A crystal with a set mean nearest-neighbour distance among crystals of three elements

Looking among 16 crystals of three elements for a mean nearest-neighbour distance of 2.70 Å within 0.03 Å. Mean nearest-neighbour distance is calculated for one candidate at a time, with r2SCAN+rVV10 in the unnamed code.

Candidates and their known mean atomic mass:

| candidate | mean atomic mass (u) |
|---|---|
| Hf4Se3S5 (Cm) | 92.60 |
| Zr3HfSe12 (Cm) | 87.49 |
| Ru6MoSi6 (P6/mmm) | 66.99 |
| Pt2Sn3S10 (C2/m) | 71.13 |
| NiIrSi2 (Pmn2_1) | 76.77 |
| NiPdB (P4/nbm) | 58.64 |
| HfWSe4 (P3m1) | 113.04 |
| CaTiO3 (cubic perovskite) | 27.19 |
| NiIrSi4 (R-3m) | 60.54 |
| Sc3InO (Pm-3m) | 53.14 |
| V2GaC (P6_3/mmc) | 45.90 |
| Hg2TeSe (R3m) | 151.94 |
| BaMg2As2 (P-3m1) | 67.16 |
| Al2CoPd6 (Cm) | 83.49 |
| LuAuSn (half-Heusler) | 163.55 |
| Ti3AlN4 (R-3m) | 28.33 |

Earlier results for crystals of three elements show that those with a higher mean atomic mass mostly have a larger mean nearest-neighbour distance. This guides the choice.

1. Ti3AlN4 first: 2.07 Å.
2. The value lies below the target, and a candidate with a higher mean atomic mass is taken: HfWSe4 (113.04 u), which gives 2.60 Å.
3. The result is too low, so Hg2TeSe follows, its mean atomic mass higher at 151.94 u. Result 2.70 Å.

2.70 Å for Hg2TeSe meets the target of 2.70 Å, after three runs.